Using PW91 in GPAW, we calculate the minimum direct gap of 11 crystals that contain lead one at a time until we find one at 1.22 eV, within 0.10 eV. Before these calculations, the structures had already been relaxed with PBE.

The mean atomic mass is already known for each candidate and is listed in the table below.

| candidate | mean atomic mass (u) |
|---|---|
| ZrTiPb2O6 (R3m) | 65 |
| SrTi2PbO6 (P4/mmm) | 49 |
| ZrHfPb2O6 (R3m) | 78 |
| SnPbTeS (R3m) | 121 |
| K2Pb2SbP (P3m1) | 108 |
| Cs2SnPbICl5 (Pmmm) | 90 |
| ZnPdPb2O6 (R3) | 68 |
| ZrTiPb2O6 (P4mm) | 65 |
| CdPb5Se2S4 (C2/m) | 120 |
| SrHf2PbO6 (I4mm) | 75 |
| CaSn2PbO6 (Amm2) | 58 |

Within crystals that contain lead, earlier results link a higher mean atomic mass to a smaller minimum direct gap in most cases. This relation shapes the choice of candidates.

For the first candidate, SrTi2PbO6, the result is 2.02 eV. Since the value is too high, we picked ZrTiPb2O6 (R3m), which has a higher mean atomic mass of 65 u. The result is 2.79 eV. Here the rule of thumb fails. ZrTiPb2O6 (R3m) moves away from the target, so more than the mean atomic mass matters. Since the value is too high, we picked K2Pb2SbP, which has a higher mean atomic mass of 108 u. The result is 0.30 eV. Drawing a straight line through the last two results, we expect the target at a mean atomic mass of roughly 92 u. Cs2SnPbICl5, with 90 u, is the nearest remaining candidate and gives 1.20 eV. This crystal meets the target within the tolerance, so no further candidates were needed after four runs.